Finding the biaxial strain in the (0001) plane that gives YAlO3 (R-3c) a chosen volume per atom

This section searches for the biaxial strain in the (0001) plane that brings the volume per atom of YAlO3 (R-3c) to 10.207 Å³, to within 0.020 Å³, using r2SCAN calculations in VASP 6.6.1. For this question the available settings are 0, +0.75, +1.5 and +2.25 %. No other values can be computed.

The result of the first run, at 0 %, is 10.088 Å³.

Here the value is too low, and stretching a crystal usually gives it more volume. This points to +0.75 % as the next setting, which yields 10.203 Å³. This meets the target of 10.207 Å³ within the tolerance, and no further runs are needed.